## Setting the density of CdSe (zinc blende) through the choice of biaxial strain in the (111) plane

Calculations with Stillinger-Weber in LAMMPS determine at which biaxial strain in the (111) plane the density of CdSe (zinc blende) reaches 5.80 g/cm³ within 0.01 g/cm³. Calculations are available only at -1.5, -0.75, 0, +0.75 and +1.5 %.

Starting at 0 %, the result is 5.74 g/cm³. As stretching a crystal usually lowers its density and the result so far is too low, the search moves to −1.5 %, giving 5.87 g/cm³. From a straight line through the last two results, the target lies at about −0.69 %. We run at −0.75 %, the nearest setting available, and obtain 5.80 g/cm³. This meets the target within tolerance, which ends the search.